For MgAlInO4 (R3m), we seek the pressure that brings the band gap to 2.45 eV, allowing a deviation of 0.01 eV. The values come from Quantum ESPRESSO 7.5 calculations with PBEsol+D3(BJ). The crystal structures had been relaxed beforehand with PBE. Calculations are available at 0, 1.5, 3 and 4.5 GPa and at no other settings.

The first run, at 0 GPa, gives 2.38 eV.

The first run was placed at one end of the range of settings, and its result came out too low. Only settings on one side are left to try, so the search moves to 1.5 GPa, which gives 2.44 eV. Since this falls within the tolerance, the search is complete.